Among 10 crystals of space group I4/mmm, one with a Debye temperature of 368.6 K, to within 9.0 K, is sought. Each candidate is calculated in turn with PBEsol in VASP. Earlier calculations provide the volume per atom of all candidates. They are listed here.

| candidate | volume per atom (Å³) |
|---|---|
| Cu2PtRh | 12.9 |
| KCu2Se2 | 20.7 |
| CaCo2Ge2 | 15.7 |
| NbW4 | 16.0 |
| Al3Ag | 16.4 |
| V2Sn | 15.4 |
| BaCu2Se2 | 20.6 |
| TaW2 | 16.2 |
| SrPd2P2 | 17.2 |
| InCuAu2 | 16.6 |

For crystals of space group I4/mmm, earlier results link the volume per atom to the Debye temperature: where the volume per atom is larger, the Debye temperature is mostly lower. The choice of candidates follows this.

The first candidate is V2Sn, with a Debye temperature of 427.9 K. The result exceeds the target. SrPd2P2, whose volume per atom is larger at 17.2 Å³, follows and gives 366.8 K. This is the crystal sought. The search took two runs.